### Adjusting pressure to reach a set volume per atom for Ag (fcc)

The pressure is sought at which Ag (fcc) has a volume per atom of 15.7 Å³ (tolerance 0.1 Å³). Runs are done with LDA in GPAW 26.7.0. No settings other than 0, 3, 6 and 9 GPa can be run.

The first run, at 0 GPa, gives 16.0 Å³. The result so far is too high, and pressure lowers the volume per atom. On that basis the search continues with 6 GPa, which returns 15.4 Å³. The last two runs, joined by a straight line, point to roughly 3.0 GPa. Run at 3 GPa: 15.7 Å³. This is within tolerance of the target, and the search ends.